# Screening of crystals of two elements for a target Fermi velocity

From 10 crystals of two elements, a crystal with a Fermi velocity of 3.486 ×10⁵ m/s, within 0.200 ×10⁵ m/s, was sought. Each candidate was calculated individually with PW91 in SIESTA 5.4.2. The geometries used here were taken from earlier relaxations with PBE.

Known values of the mean atomic mass for all candidates were as follows.

```
candidate	structure	mean atomic mass (u)
FeMo2	Fmmm	82.58
TaW2	Fmmm	182.88
HfNb	Cmmm	135.70
FePd	WC type	81.13
HfNb	R-3m	135.70
NiPt	R-3m	126.89
InTe	rock salt	121.21
Ni3Pd	Fm-3m	70.62
Ni3Au	Fm-3m	93.26
NbIr3	Cu3Au type	167.39
```

Earlier results for crystals of two elements had shown a tendency for those with a higher mean atomic mass to have a higher Fermi velocity as well, and the search made use of this.

The first candidate was InTe, for which the Fermi velocity came out as 9.370 ×10⁵ m/s. Since the value exceeded the target, the next candidate had a lower mean atomic mass. This was Ni3Pd (70.62 u), which gave 2.218 ×10⁵ m/s. A linear estimate from the two most recent results put the target near a mean atomic mass of 79.59 u. The closest remaining candidate was FePd, with 81.13 u, which yielded 3.196 ×10⁵ m/s. The straight line through the previous two results reached the target at a mean atomic mass of about 84.25 u. Among those left, FeMo2 was nearest, at 82.58 u, and its result was 5.344 ×10⁵ m/s. No further candidate was calculated. Taken together, the results and the search rule indicated mean atomic mass between 81.13 u and 82.58 u for the wanted crystal, yet no untried candidate had a value there. Of all the results, that of FePd came closest, with 3.196 ×10⁵ m/s.